Which of 12 crystals that contain manganese has a Debye temperature of 511.2 K, within 9.0 K? The Debye temperature is calculated for one candidate at a time with PET-OMat-S in UPET.

The table below gives the known mean atomic mass of every candidate.

\begin{tabular}{lrr}
\hline
candidate & structure & mean atomic mass (u) \\
\hline
VMn4Cr2W & R-3m & 69.8 \\
MnFeNi3Cu3 & P-4m2 & 59.7 \\
Mn2Al4GaNi & Pmmm & 43.3 \\
MnNiSb6 & C2/m & 105.5 \\
MnNiP2 & P-3m1 & 43.9 \\
MnAl & P4/mmm & 41.0 \\
Mn4Co2SiSn & P-4m2 & 60.6 \\
Mn2NiAu & P4/mmm & 91.4 \\
Mn3Al & Fm-3m & 47.9 \\
NbMnBi2 & P-3m1 & 141.5 \\
Mn4Fe5Pt & P4/mmm & 69.4 \\
MnCoRhGe & F-43m & 72.4 \\
\hline
\end{tabular}

Among crystals that contain manganese, a higher mean atomic mass has mostly gone with a lower Debye temperature in earlier results, and the search uses this.

For Mn4Co2SiSn, calculated first, the result is 465.2 K.

Since the value falls short of the target, Mn3Al follows, with a lower mean atomic mass of 47.9 u. It yields 510.3 K.

This result lies within the tolerance, which identifies the crystal being searched for.